Dependence of the volume per atom of SnC (P6_3mc) on the biaxial strain in the (11-20) plane and search for a target value

Calculations with PET-MAD-S 1.6, performed in UPET, are used to find the biaxial strain in the (11-20) plane that brings the volume per atom of SnC (P6_3mc) to 15.733 Å³ within 0.030 Å³. Runs can be carried out at -2.4, -1.6, -0.8 and 0 % and at no other settings.

The search is started at 0 %, which yields 16.081 Å³. It is known that stretching a crystal usually gives it more volume. With the value so far too high, −0.8 % was therefore calculated next, giving 15.898 Å³. The straight line through the two latest values crosses the target at roughly −1.52 %. Accordingly, −1.6 % is chosen as the nearest available setting, and 15.725 Å³ is obtained. The target value, 15.733 Å³, is thus reached within the tolerance, and the search was stopped.